My aim is a crystal among 11 crystals of space group P-6m2 with an effective electron mass of 0.81 mₑ, give or take 0.02 mₑ. I run rev-vdW-DF2 calculations in CP2K 2026.2 for one candidate after another. For each candidate, the band gap from earlier calculations is listed below.

```
candidate	band gap (eV)
AlInTe2	0.589
Ga2SeS	0.815
BN	4.314
Ga2PCl	0.652
BaLiBi	0.348
Al2SeS	1.249
Ca3Te2Se	1.562
BaLiSb	0.608
Ba3Te2Se	1.734
WMoSe4	0.892
SiSnC2	0.478
```

Among crystals of space group P-6m2, earlier results show that a larger band gap mostly goes with a larger effective electron mass. I let this guide which candidate to try.

The first calculation, for WMoSe4, gives 0.56 mₑ.

Since the result is too low, I moved to Ba3Te2Se, whose band gap is larger at 1.734 eV. The result is 0.49 mₑ.

Against the rule of thumb, Ba3Te2Se took the result further from the target. The band gap is clearly not the only factor, and the search goes on. Since the result is too low, I moved to BN, whose band gap is larger at 4.314 eV. The result is 0.81 mₑ.

I therefore ended the search here, since this is the crystal I set out to find.